At which biaxial strain in the (110) plane does Ba2ZrPbO6 (P4/mmm) have a strain normal to the plane of −0.27 %, to within 0.06 %? Calculations with PBE in VASP are used to answer this. Runs are possible only at the following settings: -1, -0.5, +0.5 and +1 %.

The search begins at −0.5 %, which gives 0.31 %. Our value at this stage is too high, and a crystal that is stretched in a plane usually gets thinner across it. The next setting is therefore +0.5 %, with a result of −0.29 %. With this result inside the tolerance, no further runs are needed.